For Pd2Ge (P-62m), the share of Ge replaced by Si is changed until the formation energy comes to −0.7095 eV/atom, within 0.0090 eV/atom. Method: PBEsol. Program: Quantum ESPRESSO. Runs are available only at 0, 33.3, 66.7 and 100 %.

First run: 100 %, giving −0.7567 eV/atom.
First run: extreme setting, value too low. Remaining settings lie on one side. Run at 66.7 % gives −0.7121 eV/atom.
That is close enough to −0.7095 eV/atom. Search done after two runs.